To find a crystal with a longitudinal speed of sound of 5.5 km/s (tolerance 0.1 km/s) among 13 crystals of space group P-43m, we calculated candidates individually with PET-OMAD-S in UPET.

The mean nearest-neighbour distance of each candidate, known from earlier calculations, is listed in the following table.

```
candidate  mean nearest-neighbour distance (Å)
GeSn4C3                                  2.275
Al3BP4                                   2.158
In7Au4Sn                                 2.835
HfNb3C4                                  2.089
KNa7Se4                                  2.956
Zn4S3O                                   2.136
Si4GeSn3                                 2.496
Cd4Te3S                                  2.655
Si4Ge3Sn                                 2.433
ZnCd3Te4                                 2.711
Al3InP4                                  2.395
Mg3ZnTe4                                 2.702
AlIn3P4                                  2.446
```

The choice of the next candidate was based on earlier results for crystals of space group P-43m, in which a larger mean nearest-neighbour distance mostly accompanies a lower longitudinal speed of sound. The first candidate, ZnCd3Te4, gives a longitudinal speed of sound of 3.3 km/s. The result falls short of the target. Moving to a smaller mean nearest-neighbour distance, we calculated Al3InP4 (2.395 Å) and obtained 6.5 km/s. Following the linear estimate of about 2.494 Å for the mean nearest-neighbour distance, the next candidate was Si4GeSn3 (2.496 Å), which yields 4.9 km/s. Assuming a linear relation between the last two points, the target corresponds to a mean nearest-neighbour distance of roughly 2.458 Å. Among the candidates left, AlIn3P4 is closest at 2.446 Å, and it yields 5.1 km/s. Being too low, the value calls for a smaller mean nearest-neighbour distance. For Si4Ge3Sn, with 2.433 Å, the result is 5.5 km/s. Since its value matches the target of 5.5 km/s within the tolerance, this crystal is the one that was looked for.